**Tuning the in-plane stress of ZnCd2S3 (I-4m2) by biaxial strain in the (001) plane**

Using PBE in VASP 6.6.1, we looked for the biaxial strain in the (001) plane at which the in-plane stress of ZnCd2S3 (I-4m2) comes to -0.80 GPa, allowing a deviation of 0.20 GPa. Calculations are available only at -3, -1.5, +1.5 and +3 %, so the answer is limited to these settings.

The first run, at -3 %, gives -1.89 GPa. It is known that more stretching needs more tensile stress. As the value so far is too low, the search turned to +1.5 %, where the result was 0.83 GPa. A linear estimate from the last two runs points to about -1.2 %. We used -1.5 %, as near to this as possible, and found -0.91 GPa. The result falls within the tolerance, so no further runs are needed. In total the search took three runs.

A complete list of these runs, in the order in which they were made, is given in the table that follows.

| strain (%) | in-plane stress (GPa) |
|---|---|
| -3 | -1.89 |
| 1.5 | 0.83 |
| -1.5 | -0.91 |